## Finding the biaxial strain in the (001) plane that gives YNiSb (half-Heusler) a chosen volume per atom

This search looks for the biaxial strain in the (001) plane that gives YNiSb (half-Heusler) a volume per atom of 20.124 Å³, to within 0.050 Å³. Each run is a PBEsol calculation in Quantum ESPRESSO 7.5. The possible settings are -1.6, -0.8, 0, +0.8 and +1.6 %. Values between them were not calculated.

At 0 %, the first result is 20.509 Å³. The last result was too high. In general, stretching a crystal usually gives it more volume. This led to -1.6 % as the next setting, with a result of 20.037 Å³. The results at -1.6 % and 0 % lie on either side of the target. So -0.8 % is tried next. It gives 20.277 Å³. The search found no setting within the tolerance. The target of 20.124 Å³ falls between the results for -1.6 % and -0.8 %. No setting lies between these two. The best result is that for -1.6 %, 20.037 Å³. A linear estimate puts the target at about -1.31 %.